We search 12 crystals that contain boron for one with a band gap of 5.93 eV, give or take 0.20 eV, running GLLB-SC in GPAW 26.7.0 for one candidate at a time. Before these calculations, another method, PBE, relaxes the crystal structures. We already have the mean atomic mass of each candidate, listed here:

```
candidate          mean atomic mass (u)
B4SbAs3 (P-43m)                   48.72
Sc3Al2BN6 (P3m1)                  23.64
BPO4 (I-4)                        17.63
Al2Ga3BN6 (P3m1)                  29.83
Al7BN8 (Pm)                       19.48
ScGa2BN4 (Pm)                     31.41
BN (zinc blende)                  12.41
ScGa2BP4 (Pm)                     39.89
ScGa2BAs4 (Pm)                    61.86
BAs (zinc blende)                 42.87
B4Sb3P (P-43m)                    54.94
B2SbAs (P-4m2)                    54.58
```

For crystals that contain boron, earlier results link a higher mean atomic mass to a smaller band gap in most cases. That guides which candidate comes next.

1. We begin the search at BPO4, which yields 11.55 eV.
2. Above target, so a higher mean atomic mass is next: B4SbAs3 (48.72 u) gives 1.49 eV.
3. The linear estimate from the last two results points to a mean atomic mass near 35.00 u. The closest remaining candidate is ScGa2BN4, at 31.41 u. Result: 3.57 eV.
4. Below target, so a lower mean atomic mass is next: Al7BN8 (19.48 u) gives 6.06 eV.

That settles it. This crystal is the one sought, found after four runs.